**SnPbBiSb (R3m): finding the right pressure for a target volume per atom**

Task: tune the pressure until SnPbBiSb (R3m) has a volume per atom of 34.16 Å³, within 0.20 Å³. All runs are PBE in VASP 6.6.1. The available settings are limited to 0, 0.5, 1 and 1.5 GPa, and the answer must be sought among these.

Starting point 0 GPa, result 34.72 Å³. 0.5 GPa is the next setting to try, since the current value is too high and pressure lowers the volume per atom. It comes out at 34.21 Å³. That is within the tolerance, so the search stops here after two runs.